# Biaxial strain in the (001) plane required for a target in-plane stress in SrNbO3 (cubic perovskite)

SrNbO3 (cubic perovskite): the biaxial strain in the (001) plane is sought at which the in-plane stress equals −2.71 GPa within 0.40 GPa. Runs use PBE in GPAW. The available settings are limited to -1, -0.5, +0.5 and +1 %.

Starting at +1 %, the calculation gives 3.37 GPa. The value is too high. Since more stretching needs more tensile stress, the next setting is −0.5 %, which gives −1.82 GPa. Right direction, too short a step. The next run, at −1 %, gives −3.76 GPa. Settings −1 % and −0.5 % are neighbours, and the target −2.71 GPa falls between their results. Both lie outside the tolerance, so no setting is accepted. −0.5 % comes closest, with −1.82 GPa. By linear interpolation the target corresponds to roughly −0.73 %.